Among 14 crystals of two elements, we search for one whose shear modulus equals 79.01 GPa to within 3.00 GPa. Each candidate is calculated in turn with MACE-MPA-0 in MACE. For each candidate, the table below lists the volume per atom obtained in earlier calculations.

```
candidate	volume per atom (Å³)
BeTe (wurtzite)	23.4
TiMo3 (R-3m)	15.9
Si9C (Imm2)	18.2
ZrO2 (Pbca)	13.9
Nb2Re (Fmmm)	17.0
Co3Ni (P2/m)	10.9
SiSn3 (P-4m2)	31.1
MoAs (I4_1md)	15.9
Nb3Ni8 (C2/m)	12.8
Ga3Ru5 (Cmmm)	14.1
InP (rock salt)	21.1
Mg4Ni3 (C2/m)	16.3
SnTe (rock salt)	32.7
HgO (wurtzite)	18.7
```

Earlier results give a useful pointer here: among crystals of two elements, those with a larger volume per atom tend, in most cases, to have a lower shear modulus. A first calculation on InP yields 36.61 GPa. This is too low, so a crystal with a smaller volume per atom is chosen next: Nb3Ni8, with a volume per atom of 12.8 Å³. It gives 92.97 GPa. The last two results, joined by a straight line, point to a volume per atom of about 14.9 Å³. We take Ga3Ru5, whose volume per atom of 14.1 Å³ is closest, and obtain 77.45 GPa. Since this result falls within the tolerance, this is the crystal that was sought, found after three runs.